Which of 9 crystals of three elements has an effective electron mass of 0.383 mₑ, within 0.020 mₑ? The effective electron mass is calculated with GLLB-SC in GPAW, one candidate at a time. Before these calculations, all structures were relaxed with a different method, PBEsol.

Before the search, the band gap of each candidate is known from previous calculations, as listed below.

```
candidate  structure  band gap (eV)
LiBO2         P2_1/c           9.63
Zn2HgTe3        P3m1           0.75
Al5GaSb6        P3m1           1.03
MgZn3O4         P3m1           3.00
Zn3CdF8         C2/m           6.26
Cs2HgO2       I4/mmm           4.52
Sc2AlN3         C2/m           1.85
ZnPbS2         P-4m2           1.45
B3AsP2          Pmm2           1.64
```

The choice of candidate rests on a trend from earlier results for crystals of three elements. Those with a larger band gap mostly show a larger effective electron mass.

1. We start with Cs2HgO2 and obtain 0.938 mₑ.
2. This is too high, so the next candidate has a smaller band gap: Zn2HgTe3, at 0.75 eV. It gives 0.054 mₑ.
3. From a straight line through the two latest results, the target lies at a band gap of roughly 2.15 eV. We take Sc2AlN3, with 1.85 eV, and obtain 0.372 mₑ.

Its value matches the target of 0.383 mₑ within the tolerance, so this is the crystal we were looking for.